Calculations with PBE in Quantum ESPRESSO 7.5 are used to find the pressure at which the effective hole mass of HgF2 (fluorite) comes to 2.76 mₑ, within 0.02 mₑ. Runs are possible at 0, 1.5, 3 and 6 GPa and at no other settings.

A first run was made at 0 GPa, giving 2.86 mₑ.

As the value from the first run, made at the edge of the available settings, was too high, only settings on one side are left to be considered. The run with 1.5 GPa gives 2.75 mₑ.

The result lies within the tolerance of the target, and no further runs are made. In total, two runs were required.

By interpolation between the runs, a value of exactly 2.76 mₑ is expected at about 1.36 GPa.